For InP (zinc blende), which pressure gives a density of 4.93 g/cm³ within 0.02 g/cm³? Calculations with PBEsol+D3(BJ) in SIESTA answer this. Runs are possible at 0, 2, 4 and 6 GPa only.

We begin at 0 GPa and get 4.81 g/cm³. The last result was too low. The next step follows because pressure raises the density. It is 2 GPa, which gives 4.94 g/cm³. This is within the tolerance. The search ends after two runs. By interpolation, the setting for exactly 4.93 g/cm³ is about 1.85 GPa.